## The minimum direct gap of MgSiN2 (Pna2_1) as a function of strain along [010] under uniaxial stress: work so far

We want to find the strain along [010] under uniaxial stress at which the minimum direct gap of MgSiN2 (Pna2_1) comes to 4.546 eV, to within 0.005 eV, using PBE+D3 calculations in SIESTA. Before these calculations, the structures had already been relaxed with PBEsol. The calculations can be done at -1.2, 0, +1.2 and +2.4 % and at no other settings.

At +1.2 %, the starting point, the result is 4.609 eV. Too high, and with one run we do not know in which direction to change the setting. The second run, at -1.2 %, gives 4.656 eV. The value moved the wrong way, so the next setting is +2.4 %, on the other side, with a result of 4.546 eV. We stop here. At +2.4 % the result is 4.546 eV, close enough to 4.546 eV, and three runs were needed.

Here is the full list of runs described in this section, in the order in which they were carried out.

| strain (%) | minimum direct gap (eV) |
|---|---|
| 1.2 | 4.609 |
| -1.2 | 4.656 |
| 2.4 | 4.546 |